## How we set the film height of PtSe2 (single layer) by changing the biaxial strain in its plane

We used VASP with PBEsol+SOC to work out which biaxial strain in its plane gave PtSe2 (single layer) a film height of 2.540 Å, allowing 0.005 Å either way. Only the settings -0.75, 0, +0.75 and +1.5 % are admissible for the calculations.

We started at −0.75 % and got 2.632 Å. That first run, at the outermost setting, gave a value that was too high. Nothing lay past it, so we went the other way to +0.75 %, and the result was 2.570 Å. From the last two runs, a linear estimate gave about +1.48 %. We could not run exactly there, so we took +1.5 % and got 2.537 Å. That landed within the tolerance, which ended the search.

The table below lists every run described above, in the order they were made.

| strain (%) | height (Å) |
|---|---|
| −0.75 | 2.632 |
| 0.75 | 2.570 |
| 1.5 | 2.537 |